For HfWN2 (P-6), the biaxial strain in the (10-10) plane giving a density of 14.28 g/cm³, within 0.03 g/cm³, is located through r2SCAN calculations in VASP. The answer must come from runs at -1.6, -0.8, 0, +0.8 and +1.6 %, since these are the only settings that can be computed.

Starting at 0 % gives 14.08 g/cm³. The current value is too low, and stretching a crystal usually lowers its density. The search therefore moves to -1.6 %. The result there is 14.37 g/cm³. From a straight line through the last two points, the target lies near -1.10 %. At -0.8 %, the nearest setting, the result is 14.23 g/cm³. Look at -1.6 % and -0.8 %. No other setting lies between them. The target of 14.28 g/cm³ falls between their results. But both results miss the tolerance. So the search ends with -0.8 % as the closest, at 14.23 g/cm³. Drawing a straight line between the two results gives about -1.09 %.

All runs are collected in the following table in the order of execution.

```
strain (%)  density (g/cm³)
0                     14.08
-1.6                  14.37
-0.8                  14.23
```